The aim is to determine at which strain along [0001] under uniaxial stress the density of WSi2 (P6_222) reaches 10.107 g/cm³, within 0.007 g/cm³. This is addressed with calculations at the LDA level in Quantum ESPRESSO. Calculations are available only at -1, 0, +1 and +2 %.

A first calculation at +2 % yields 10.061 g/cm³.

The value obtained so far is too low. Since stretching a crystal usually lowers its density, the next setting is +1 %, which gives 10.108 g/cm³. The value is thus close enough to the target of 10.107 g/cm³, and the search concludes.